Controlling the lattice parameter a of TaO2F (P4_2/mmc) through the pressure

The aim was to find the pressure at which the lattice parameter a of TaO2F (P4_2/mmc) reached 3.950 Å within 0.002 Å. This was determined from PBE calculations in Quantum ESPRESSO 7.5. The grid of settings comprised 0, 1.5, 3, 4.5 and 6 GPa only.

Starting at 0 GPa, we obtained 3.977 Å.

Because pressure usually shortens the lattice parameters, and the result up to that point was too high, 1.5 GPa was chosen next. It gave 3.966 Å.

From the last two points, a linear estimate put the target at roughly 3.7 GPa. The closest setting, 3 GPa, was used next and gave 3.955 Å.

The change was in the right direction but insufficient. Continuing to 4.5 GPa gave 3.944 Å.

The settings 3 GPa and 4.5 GPa are neighbours, and the target of 3.950 Å lay between their results. Neither result fell within the tolerance, so the search ended without a match. The closest was 3 GPa at 3.955 Å. A linear estimate between the two put the target near 3.7 GPa.